Ta2VN3 (P-6): setting the density with the biaxial strain in the (0001) plane

We want to find the biaxial strain in the (0001) plane at which Ta2VN3 (P-6) has a density of 12.18 g/cm³, give or take 0.02 g/cm³. To find it, we run LDA calculations in VASP 6.6.1. The available settings are limited to -2.25, -1.5, -0.75 and 0 %.

Starting at −2.25 %, the result is 12.60 g/cm³. Our current value is too high, and stretching a crystal usually lowers its density. The search therefore moves to −0.75 %, which gives 12.32 g/cm³.

Drawing a straight line through the last two results, we expect the target near 0.00 %. We take the closest available setting, 0 %, and get 12.17 g/cm³. This lies within the tolerance around the target of 12.18 g/cm³, and the search stops after three runs.